The question is which of 9 crystals with the cubic perovskite structure that contain iodine has a band gap of 1.18 eV, within 0.10 eV. The band gap is calculated with PBEsol in GPAW 26.7.0, one candidate at a time.

Based on earlier calculations, the candidates have the following mean nearest-neighbour distance:

```
candidate  mean nearest-neighbour distance (Å)
RbGeI3                                  3.1680
CsTiI3                                  3.0868
TlPbI3                                  3.3373
CsCdI3                                  3.1899
KGeI3                                   3.1471
NaPbI3                                  3.3567
CsSrI3                                  3.4326
KCdI3                                   3.1723
CsBaI3                                  3.5969
```

Going by earlier results for crystals with the cubic perovskite structure that contain iodine, those with a larger mean nearest-neighbour distance mostly have a larger band gap. This guides which one to try. First up is CsTiI3, which gives 0.00 eV. Since the result is below the target, I picked CsCdI3, with a larger mean nearest-neighbour distance of 3.1899 Å, and got 0.00 eV. To bring the value up, NaPbI3 is next, as its mean nearest-neighbour distance is larger (3.3567 Å). The result is 1.07 eV. With the last result too low, CsSrI3 follows (mean nearest-neighbour distance 3.4326 Å, which is larger), and it gives 3.60 eV. After four runs, I have to report no hit. The guiding rule, together with what the runs gave, puts the mean nearest-neighbour distance of the wanted crystal between 3.3567 Å and 3.4326 Å, with 1.18 eV as the aim. No candidate left untried falls there. Nearest was NaPbI3, with 1.07 eV.